Choosing from crystals of space group Fm-3m by volume per atom

To find which of 9 crystals of space group Fm-3m comes within 0.80 Å³ of a volume per atom of 21.62 Å³, I ran TPSS in VASP for one candidate at a time. Below is the mean atomic mass of each candidate, which is already known.

```
candidate   mean atomic mass (u)
CdAu3                      175.8
Mg2HfTiO6                   37.1
Rb2AgSbCl6                  61.3
Rb2AgBiCl6                  70.0
Fe3Si                       48.9
K2PtI6                     115.0
Ba2AlOsSe6                  96.6
Sr2HfTiO6                   49.8
Ba2TaBiO6                   76.1
```

The choice of candidates rests on earlier results for crystals of space group Fm-3m: those with a higher mean atomic mass mostly have a larger volume per atom. The first candidate is Rb2AgBiCl6, with a volume per atom of 31.97 Å³. Since the value is too high, the next choice is Mg2HfTiO6, whose mean atomic mass is lower at 37.1 u. The result is 12.28 Å³. The last two results give a linear estimate of about 52.7 u for the mean atomic mass. Among the remaining candidates, Sr2HfTiO6 is nearest at 49.8 u. It gives 13.05 Å³. Too low. I moved to a higher mean atomic mass with Rb2AgSbCl6 (61.3 u), which gives 30.97 Å³. No crystal was found. Given the results so far and the rule that set the order of the search, the window for the mean atomic mass is 49.8 u to 61.3 u. None of the remaining candidates lies in that window. The closest result: Sr2HfTiO6, with 13.05 Å³.